# Screening crystals of space group P3_121 for a target density

The aim is to find, among 13 crystals of space group P3_121, one with a density of 10.26 g/cm³ within 0.30 g/cm³. Candidates are calculated one by one using r2SCAN in VASP.

For all candidates, the mean atomic mass is available in advance:

```
candidate  mean atomic mass (u)
S                            32
Co                           59
Ga                           70
Br                           80
In                          115
Ag                          108
Ti                           48
B                            11
SiO2                         20
Be                            9
Ba                          137
Mg                           24
Bi                          209
```

In earlier results for crystals of space group P3_121, crystals whose mean atomic mass is higher mostly have a density that is higher as well. This trend steers the search.

The calculation for S, the first candidate, yields a density of 1.96 g/cm³.

Since the value is too low, Bi is tried next because of its higher mean atomic mass of 209 u. Its result is 10.09 g/cm³.

The value is close enough to 10.26 g/cm³, so this is the crystal required.